We want to find the thickness of a film with (110) faces at which InAs (rock salt) has a density of states near the Fermi level of 0.310 states/eV per atom, to within 0.010 states/eV per atom. The calculations use r2SCAN+SOC in the unnamed code. Calculations can be done at 4, 8, 12 and 16 Å and at no other settings.

A first run at 12 Å comes out at 0.467 states/eV per atom. The value is too high, and one run alone does not show the direction, so we add a run at 16 Å. Result: 0.528 states/eV per atom.

The last step went the wrong way, and a run at 8 Å, on the other side, gives 0.341 states/eV per atom. Right direction, too small a step. Going on to 4 Å gives 0.307 states/eV per atom. That is within the tolerance, so the search ends here after four runs.